The task was to set the pressure so that HfSnPb2O6 (P4/mmm) had a lattice parameter c of 8.03 Å, within 0.01 Å. Calculations with r2SCAN in VASP 6.6.1 answered it. The available settings were 0, 5, 10, 15 and 20 GPa. No others could be used.

The search began at 20 GPa, which gave 7.92 Å. Pressure usually shortens the lattice parameters. The value so far was too low, so this fixed the side to search. We ran 15 GPa and obtained 7.97 Å. A straight line through the last two runs reached the target at about 9.0 GPa. The nearest available setting was 10 GPa. It gave 8.03 Å. This lay within the tolerance of the target, so we stopped.